The task is to find, among 10 crystals of space group R-3m, one with a Fermi velocity of 5.191 ×10⁵ m/s, give or take 0.200 ×10⁵ m/s. Each candidate is calculated in turn with PBE in Quantum ESPRESSO 7.5.

Each candidate comes with a known mean atomic mass:

```
candidate  mean atomic mass (u)
ScAlAs2                    55.4
Ta2SiC                    100.5
VW                        117.4
HgPb                      203.9
Ga2TeS                     74.8
HgSbO2                     88.6
HgSbSe2                   120.1
Hf2SiC                     99.3
ZnPb                      136.3
HgSbS2                     96.6
```

Earlier results for crystals of space group R-3m show a pattern. Those with a higher mean atomic mass mostly have a higher Fermi velocity. That helps steer the search. First up is ScAlAs2, with a result of 4.766 ×10⁵ m/s. That is too low, so the next candidate should have a higher mean atomic mass. The choice is HgSbO2, whose mean atomic mass is 88.6 u. It gives 2.495 ×10⁵ m/s. The guide misleads here. The result for HgSbO2 moved away from the target, showing that the mean atomic mass is not everything. We keep going. To bring the value up, the next crystal needed a higher mean atomic mass. I took HgSbSe2, with 120.1 u, and the result was 6.676 ×10⁵ m/s. The last two results define a straight line. It reaches the target at a mean atomic mass of roughly 108.9 u. Ta2SiC, at 100.5 u, is the nearest candidate left, and it gives 5.110 ×10⁵ m/s. The result falls within the tolerance. This is the crystal the search set out to find.